Our goal here: a band gap of 1.846 eV for K2TaNbO6 (Fm-3m), within 0.007 eV, by choosing the right share of K replaced by Na. All runs are done with PBE in CP2K. You can pick from 0, 25, 50, 75 and 100 %, and no other settings are possible for the runs.

The first setting is 25 %, which gives 1.782 eV. We are below the target and do not yet know which way to go, so we also run at 75 %. That gives 1.850 eV. That falls within the tolerance, so the search is finished.